### Setting the density of Ga2TeSe (P-3m1) by adjusting the strain along [1-100] under uniaxial stress

At which strain along [1-100] under uniaxial stress does the density of Ga2TeSe (P-3m1) reach 5.323 g/cm³, within 0.004 g/cm³? Calculations with MACE-MPA-0+D3(BJ) in MACE 0.3.16 answer this. Calculations can only be carried out at the following settings: -1.5, -0.75, 0, +0.75 and +1.5 %.

Starting at 0 %, we obtain 5.315 g/cm³. The value so far is too low. Since stretching a crystal usually lowers its density, the next setting to try is −1.5 %, which gives 5.357 g/cm³. Since the target falls between the values found at −1.5 % and 0 %, we try −0.75 %, which lies between them, and obtain 5.336 g/cm³. Between the neighbouring settings −0.75 % and 0 % the result passes the target of 5.323 g/cm³, but neither of them lands within the tolerance. Of the two, 0 % comes closest, giving 5.315 g/cm³. Drawing a straight line between the two results, the target would be reached at about −0.29 %.